# Which share of Na replaced by Li brings NaRhO2 (R-3m) to the wanted band gap

I searched for the share of Na replaced by Li at which the band gap of NaRhO2 (R-3m) is 1.14 eV, give or take 0.01 eV, using PBEsol in FLEUR MaX-R8.1. Relaxation of the structures was done earlier, with PBE. For the setting itself, the options are limited to 0, 33.3, 66.7 and 100 %.

Starting at 66.7 %, the calculation gave 1.17 eV. Too high, but with only one run I couldn't tell which way to move. A second run at 33.3 % gave 1.14 eV. That was close enough, so the search ended after two runs.